Matching a target volume per atom in Mo2TeSeS2 (P3m1) by varying the strain along [0001] under uniaxial stress

The volume per atom of Mo2TeSeS2 (P3m1) is to be brought to 20.25 Å³, within 0.04 Å³. The required strain along [0001] under uniaxial stress is found by runs with PBE+D2, done in ABINIT. The runs are limited to -2, -1, 0, +1 and +2 %.

At 0 %, a first value of 20.42 Å³ is obtained. -1 % is chosen next. The reason is that the current value is too high and stretching a crystal usually gives it more volume. The run at -1 % gives 20.24 Å³. This is within the tolerance, and the search ends. The exact target, 20.25 Å³, is expected at about -0.94 % by interpolation between the runs.